## Finding the biaxial strain in the (001) plane that gives CoRh2O4 (spinel) a chosen volume per atom

We want to find the biaxial strain in the (001) plane at which CoRh2O4 (spinel) has a volume per atom of 11.30 Å³, with a tolerance of 0.01 Å³. To do this, we run PET-OMat-S calculations in UPET 0.3.1 at several settings. Only a fixed set of settings is available for the runs, namely -2.25, -1.5, -0.75 and 0 %.

At 0 %, the starting point, the calculation yields 11.32 Å³. The result so far is too high. Since stretching a crystal usually gives it more volume, the next setting should lie on the side that corrects this, so we ran -1.5 %, which gave 11.18 Å³. The results at -1.5 % and 0 % bracket the target. A run at -0.75 %, between the two, gives 11.26 Å³. The search ends without a setting that meets the target. The target of 11.30 Å³ lies between the results for -0.75 % and 0 %, which are neighbouring settings, but neither result is within the tolerance. The closer of the two is 0 %, with 11.32 Å³. A straight line between the two results reaches the target at about -0.25 %.